The task is to find which of 15 crystals of space group P3m1 has an estimated Vickers hardness of 2.81 GPa, within 0.10 GPa. The estimated Vickers hardness is calculated for one candidate at a time with MACE-MPA-0 in MACE 0.3.16.

Earlier calculations give the formation energy of each candidate, listed below.

| candidate | formation energy (eV/atom) |
|---|---|
| AlGa5SbAs5 | −0.3247 |
| In3SbAsP | −0.1653 |
| AlGa3In4N8 | −0.2808 |
| Si3GeSn2 | 0.1188 |
| Ga6As3P2N | −0.2605 |
| Al3AsPN | −0.5718 |
| Al2GaB3Sb6 | 0.2523 |
| Al6As3P2N | −0.5200 |
| Al2GaB3P6 | −0.1829 |
| Al2Ga3InSb6 | −0.1484 |
| GaAl3As4 | −0.4537 |
| In8Sb3As3P2 | −0.1673 |
| AlGa2AsP2 | −0.4661 |
| AlIn2Sb3 | −0.1198 |
| Al3In3As2N4 | −0.2839 |

In crystals of space group P3m1, the estimated Vickers hardness is mostly lower when the formation energy is higher, as earlier results show. The search uses this trend to pick candidates.

First calculated is Al2Ga3InSb6. Its estimated Vickers hardness comes out as 3.56 GPa. To lower the result, the search moves to a higher formation energy, choosing AlIn2Sb3 (−0.1198 eV/atom). Its result is 2.84 GPa. That is within the tolerance, which ends the search with this crystal.